At which strain along [010] under uniaxial stress does the minimum direct gap of TiGa2O5 (C2/c) reach 2.54 eV, within 0.01 eV? This is answered by calculations with PBE in VASP 6.6.1. Runs can be carried out at -0.8, 0, +0.8 and +1.6 %, and at no other setting.

At +0.8 %, the starting point, the result is 2.45 eV.

With the value below the target and no trend yet known, the next run is at −0.8 %. It yields 2.54 eV.

This is within the tolerance, so the search ends.